The task is to find, among 12 crystals with the rock-salt structure, one whose elastic constant C12 is 101 GPa within 6 GPa. The elastic constant C12 comes from SevenNet-l3i5 calculations in SevenNet, run for one candidate at a time.

The mean nearest-neighbour distance of each candidate is already known from earlier calculations:

```
candidate  mean nearest-neighbour distance (Å)
LaS                                     2.9396
ZnSe                                    2.6875
NbN                                     2.2264
TaC                                     2.2407
PbSe                                    3.1101
HfN                                     2.2686
LaSe                                    3.0522
InSb                                    3.0717
LaTe                                    3.2459
CdO                                     2.3932
SnS                                     2.9224
ZnO                                     2.1690
```

In earlier results for crystals with the rock-salt structure, the mean nearest-neighbour distance and the elastic constant C12 mostly move in opposite directions. A larger mean nearest-neighbour distance therefore points to a lower elastic constant C12, and that guides the choice.

The search begins with LaTe, which gives 15 GPa.

The last result lies below the target. Going to a smaller mean nearest-neighbour distance, the choice is ZnSe with 2.6875 Å, giving 52 GPa.

To bring the value up, the next candidate has a smaller mean nearest-neighbour distance: CdO (2.3932 Å). The result is 101 GPa.

This is close enough to 101 GPa, and the search ends here after three runs.